The aim is to find the biaxial strain in the (0001) plane at which the minimum direct gap of Zn2SeS (P3m1) reaches 1.361 eV, within 0.006 eV. This is determined by calculations with LDA in CP2K. Runs are restricted to the settings 0, +1.5, +3 and +4.5 %.

Starting at 0 %, the calculation gives 1.379 eV. At the limit of the range the value obtained was higher than required. The search therefore moves inward to +3 %, for which the calculation gives 1.325 eV. The straight line through the two most recent points crosses the target at about +1.0 %. A run at +1.5 %, the nearest available setting, gives 1.363 eV. This result lies within the tolerance, and the search ended.